The task is to find the pressure at which ZrHf3O8 (Cmmm) has a volume per atom of 10.44 Å³, within 0.01 Å³. The runs use r2SCAN in VASP. Runs can be made only at 0, 2.5, 5 and 7.5 GPa. Settings in between cannot be run.

First run: 0 GPa, giving 10.72 Å³. Because pressure lowers the volume per atom and the current value is too high, the next setting to try is 2.5 GPa. This yields 10.62 Å³.

By a linear estimate the target lies near 7.0 GPa. The nearest setting available is 7.5 GPa. Result: 10.44 Å³. The target was 10.44 Å³. This result is within the tolerance, so the search ends.